### Finding a crystal with a target band gap among crystals that contain lead

Among 9 crystals that contain lead, we want one with a band gap of 2.6 eV, give or take 0.1 eV. The calculations use PBEsol0 in VASP and treat one candidate per run. Before these calculations, the structures had been relaxed with PBE. The table below lists the mean atomic mass of each candidate, which is already known.

| candidate | structure | mean atomic mass (u) |
|---|---|---|
| ScTaPb2O6 | Fm-3m | 73.6 |
| SnPb2O4 | P4_2/mbc | 85.3 |
| SnPb2TeS2 | I4mm | 120.8 |
| GePbCl4 | R-3m | 70.3 |
| PbTiO3 | cubic perovskite | 60.6 |
| GeSnPb2Cl8 | P2/m | 74.1 |
| SrTi2PbO6 | I4mm | 48.7 |
| Li8GePbO8 | Amm2 | 25.7 |
| CdPbSeS | R3m | 107.7 |

Earlier results for crystals that contain lead show that those with a higher mean atomic mass mostly have a smaller band gap. This guides which candidate to try next.

For the first candidate, SnPb2TeS2, the calculation gives 1.9 eV. Too low, so we choose a lower mean atomic mass. The next candidate is CdPbSeS (107.7 u), which gives 2.6 eV. Since this matches 2.6 eV within the tolerance, the search ends with this crystal.